Search over pressure for a given volume per atom of Cd2SeS (P4/mmm)

The question addressed here is at which pressure the volume per atom of Cd2SeS (P4/mmm) comes to 19.97 Å³, allowing a deviation of 0.08 Å³. Calculations with LDA, run in Quantum ESPRESSO, are used to answer it. Runs can be carried out at 0, 2, 4, 6 and 8 GPa and at no other settings.

The first run, at 0 GPa, gives 20.42 Å³. The result up to here was too high. Given that pressure lowers the volume per atom, the appropriate next setting was 2 GPa, and it gave 19.98 Å³. The run at 2 GPa gives 19.98 Å³, which meets the target of 19.97 Å³. In all, two runs were needed.